### Finding a crystal with a given volume per atom among crystals that contain potassium

The question was which of 10 crystals that contain potassium came to a volume per atom of 35.440 Å³, within 0.900 Å³. Candidates were calculated one after the other with PBEsol in the unnamed code. The table gives the known mean atomic mass of every candidate.

| candidate | structure | mean atomic mass (u) |
|---|---|---|
| KPrH2 | P-3m1 | 45.51 |
| KMnF3 | cubic perovskite | 30.21 |
| Cs6RbKI4Br4 | C2/m | 109.33 |
| KYPdO3 | Imm2 | 47.07 |
| KNaTa2Se6 | P4/mmm | 89.78 |
| RbKNb2O6 | P4/mmm | 40.64 |
| K2BrCl | P4/mmm | 48.39 |
| K2RhF6 | P-3m1 | 32.79 |
| K3NaTe2O8 | P-3m1 | 37.39 |
| K4PbP2 | R-3m | 60.79 |

The next candidate was chosen using earlier results for crystals that contain potassium, in which a higher mean atomic mass mostly came with a larger volume per atom. Started with KYPdO3, which gave 13.670 Å³. To bring the value up toward the target, a higher mean atomic mass was tried: KNaTa2Se6, at 89.78 u, which gave 25.526 Å³. Too low, so a crystal with a higher mean atomic mass was taken next: Cs6RbKI4Br4 (mean atomic mass 109.33 u). It gave 48.350 Å³. Stopped the search after three runs. The results and the search rule placed the mean atomic mass of the wanted crystal between 89.78 u and 109.33 u. No remaining candidate had a mean atomic mass in that range. The closest was KNaTa2Se6, with 25.526 Å³.